Find the biaxial strain in the (100) plane for which the volume per atom of TaMoSe4 (Cm) equals 19.74 Å³, within 0.06 Å³. The calculations use PBE+D3(BJ) and run in VASP. Only the following settings can be computed: -2, -1, 0, +1 and +2 %.

First, a run at 0 %. This gives 20.24 Å³. We have a value that is too high. It is known that stretching a crystal usually gives it more volume. This points to −1 % as the next setting. That run gives 19.92 Å³. A straight line through the last two runs reaches the target at about −1.6 %. The nearest setting available is −2 %. It gives 19.63 Å³. Compare the neighbouring settings −2 % and −1 %. One result lies above 19.74 Å³ and one below. Neither is within the tolerance, so no setting fits. The nearer result belongs to −2 %: 19.63 Å³. A straight line between them meets the target at about −1.6 %.